Using PBE in VASP, candidates among 11 crystals that contain oxygen are calculated one by one until one has a density within 0.2 g/cm³ of 5.5 g/cm³.

The mean atomic mass of each candidate is already known:

```
candidate	mean atomic mass (u)
Sr2VAlO6 (P4/mmm)	35
CaSO3 (Pnma)	24
KO3 (I4/mcm)	22
MoTeO6 (P4/mmm)	40
GeSnO4 (P2_12_12)	43
YScO3 (Pmm2)	36
ScNb2AlPb4O12 (Amm2)	64
Mg3ZnCoO5 (Imm2)	28
Zn4CuO5 (R3m)	41
Hf2N2O (Cc)	80
Mg5ZnO6 (P2/m)	24
```

To choose the next candidate, use the trend seen earlier for crystals that contain oxygen: those with a higher mean atomic mass mostly have a higher density.

1. First comes MoTeO6. Its density is 4.8 g/cm³.
2. Too low. Next is GeSnO4, chosen for its higher mean atomic mass of 43 u, and it gives 6.5 g/cm³.
3. Since the value is too high, the search moves to a lower mean atomic mass. The choice is Zn4CuO5 (41 u), which gives 5.5 g/cm³.

Here the crystal meets the target of 5.5 g/cm³, and no further candidates need checking.